# Finding a crystal with a set Young's modulus among crystals of three elements

The task was to find, among 14 crystals of three elements, one whose Young's modulus was 55 GPa within 8 GPa. Candidates were calculated one at a time with SevenNet-0 in SevenNet.

Earlier calculations had given the volume per atom for every candidate, as listed below.

| candidate | structure | volume per atom (Å³) |
|---|---|---|
| ThAlRh | P-62m | 20.78 |
| CuAg2Sn | Pm | 17.82 |
| TaSi3C4 | P3m1 | 11.29 |
| HfWN | P3m1 | 13.66 |
| Zr2SiN4 | Cc | 12.29 |
| GaIn3Sb4 | P-43m | 34.91 |
| Zr4NbN5 | Immm | 12.09 |
| ZrHf3O8 | Immm | 12.87 |
| Ti4C3N | Pm-3m | 10.01 |
| Ta6CN2 | P312 | 13.73 |
| MgZn5O6 | Cm | 12.38 |
| V4AlTe8 | F-43m | 27.48 |
| ThVB4 | Cmmm | 10.94 |
| In7Ni4Sb | R3m | 20.03 |

The choice was guided by earlier results for crystals of three elements: a larger volume per atom mostly went with a lower Young's modulus.

First, Ta6CN2 was calculated and gave 218 GPa. The value exceeded the target, so we moved to a larger volume per atom and took V4AlTe8 (27.48 Å³), which gave 33 GPa. This was too low, so the next candidate had a smaller volume per atom: ThAlRh, at 20.78 Å³. It gave 48 GPa. It met the target of 55 GPa, so no further crystals were examined.